This section follows a search for the share of Ga replaced by Al that gives ScGa3O6 (Cm) a mean nearest-neighbour distance of 1.898 Å, within 0.003 Å, the mean nearest-neighbour distance being calculated with MACE-MPA-0 in MACE. Only the settings 0, 33.3, 66.7 and 100 % are open to calculation, which means that the value in question has to be located within this fixed set.

At 33.3 %, the starting point, the result is 1.906 Å. The value so far lies above the target, but one run alone does not reveal the direction in which to move, so a second is made at 66.7 %, giving 1.896 Å. With this value inside the tolerance, the search comes to an end.